The task is to find which of 10 crystals that contain silver has an elastic constant C33 of 90.97 GPa, within 6.00 GPa. The elastic constant C33 is calculated for one candidate at a time with PET-OMat-S in UPET.

Values of formation energy for each candidate, from earlier calculations, are listed below.

\begin{tabular}{lr}
\hline
candidate & formation energy (eV/atom) \\
\hline
Y2AgAuSb4 (P-4m2) & -0.6445 \\
Al2AgSn2Sb (P-6m2) & 0.1588 \\
TiAl2Ag (P4/mmm) & -0.3039 \\
AgPt (NiAs type) & -0.0539 \\
La2AlAg5 (R-3m) & -0.2282 \\
Ni2Ag3 (P-3m1) & 0.3498 \\
AgMo3 (Fm-3m) & 0.5669 \\
TiAgGe (I4/mmm) & -0.2519 \\
LaCoAgSi2 (I-4m2) & -0.4613 \\
Li2NiAg4Pt (R-3m) & -0.1066 \\
\hline
\end{tabular}

Earlier results for crystals that contain silver show that those with a higher formation energy mostly have a higher elastic constant C33. This guides the choice of candidates.

For Li2NiAg4Pt, the first candidate, the calculated elastic constant C33 is 164.36 GPa. Since the value is above the target, LaCoAgSi2 is chosen next for its lower formation energy of -0.4613 eV/atom. It yields 155.24 GPa. Too high. Moving to a lower formation energy, the next run is Y2AgAuSb4 (formation energy -0.6445 eV/atom), with a result of 91.38 GPa. The result matches the target, which identifies this crystal as the one sought and ends the search.